The question is which of 12 crystals that contain tellurium has a minimum direct gap of 0.519 eV, within 0.060 eV. We calculate the minimum direct gap one candidate at a time, with LDA (VWN) in FLEUR MaX-R8.1. For the structures themselves we relied on a previous relaxation with r2SCAN.

The mean atomic mass is already known for each candidate, as listed below.

| candidate | structure | mean atomic mass (u) |
|---|---|---|
| CdPbTe2 | P3m1 | 143.7 |
| Zn5TeSeS3 | Imm2 | 63.0 |
| Ge3SnTe4 | C2/m | 105.9 |
| Pb2TeS | R-3m | 143.5 |
| Mg3ZnTe4 | P-43m | 81.1 |
| Lu2SnTe | I-42d | 149.1 |
| La2BeSb2Te | P-6m2 | 109.7 |
| K2Te | antifluorite | 68.6 |
| AlTlCdTe4 | I-4 | 122.0 |
| Pb4Te2SeS | Pmm2 | 149.4 |
| Ge2Sn2Te3Se | Cm | 105.6 |
| Al2TeSe4 | I4/m | 71.1 |

Earlier results for crystals that contain tellurium show that those with a higher mean atomic mass mostly have a smaller minimum direct gap, and this guides the choice.

For K2Te, the first candidate, the minimum direct gap is 1.993 eV. Too high. The next candidate, Pb4Te2SeS, has a higher mean atomic mass of 149.4 u and gives 0.346 eV. From a linear estimate based on the last two results, the target lies at a mean atomic mass of about 140.9 u. The nearest remaining candidate, Pb2TeS with 143.5 u, gives 0.527 eV. So this is the crystal in question, and no further candidates need to be checked.